The aim is to find the biaxial strain in the (0001) plane at which the strain normal to the plane of ZrSnO4 (P-3m1) reaches -0.5 %, to within 0.1 %. This is answered with PBE+D3(BJ) calculations in VASP. Only the settings -1.5, -0.75, +0.75 and +1.5 % are available for these runs.

Starting at -0.75 % yields 0.5 %. It is known that a crystal that is stretched in a plane usually gets thinner across it. With the present value too high, the search therefore moves to +0.75 %, which returns -0.5 %. The search therefore stops at +0.75 %, where the value of -0.5 % meets the target of -0.5 %. In all, two runs were needed.